## Screening crystals that contain strontium for a target elastic constant C11

Which of 16 crystals that contain strontium has an elastic constant C11 of 341.5 GPa, within 10.0 GPa? The elastic constant C11 is calculated with MACE-MPA-0 in MACE, one candidate at a time.

The table lists the mean nearest-neighbour distance of each candidate, as obtained in earlier calculations.

<table>
<tr><th>candidate</th><th>structure</th><th>mean nearest-neighbour distance (Å)</th></tr>
<tr><td>SrSi2Ge2</td><td>P-3m1</td><td>2.61</td></tr>
<tr><td>SrCaSn2O6</td><td>P4/mmm</td><td>2.21</td></tr>
<tr><td>Sr2NbSnO6</td><td>P4/m</td><td>2.18</td></tr>
<tr><td>Sr2NbPbO6</td><td>P4/mmm</td><td>2.24</td></tr>
<tr><td>SrHf2SnO6</td><td>P4/mmm</td><td>2.24</td></tr>
<tr><td>SrRu2PbO6</td><td>Fm-3m</td><td>2.16</td></tr>
<tr><td>Sr2ZrRuO6</td><td>P4/mmm</td><td>2.18</td></tr>
<tr><td>SrCu3O4</td><td>P4/mmm</td><td>2.03</td></tr>
<tr><td>BaSrIrO4</td><td>I4mm</td><td>2.19</td></tr>
<tr><td>Cs2Sr2Br3Cl3</td><td>P-4m2</td><td>3.15</td></tr>
<tr><td>BaSrBi5Sb</td><td>P4/mmm</td><td>3.57</td></tr>
<tr><td>SrNbAl2O6</td><td>P4/mmm</td><td>1.99</td></tr>
<tr><td>SrSc2SnO6</td><td>R3</td><td>2.11</td></tr>
<tr><td>BaSrHfVO6</td><td>F-43m</td><td>2.17</td></tr>
<tr><td>BaSrRu2O6</td><td>Fm-3m</td><td>2.18</td></tr>
<tr><td>K5Sr2Sb3</td><td>I4/mmm</td><td>3.55</td></tr>
</table>

The choice is guided by earlier results for crystals that contain strontium: where the mean nearest-neighbour distance is larger, the elastic constant C11 is mostly lower. First candidate: BaSrBi5Sb, giving 53.4 GPa. To bring the value up, SrSc2SnO6 with a smaller mean nearest-neighbour distance (2.11 Å) is calculated next: 245.9 GPa. Too low, hence a smaller mean nearest-neighbour distance. SrNbAl2O6, at 1.99 Å, gives 336.6 GPa. With the result inside the tolerance of the target, this crystal is the one sought. The search took three runs.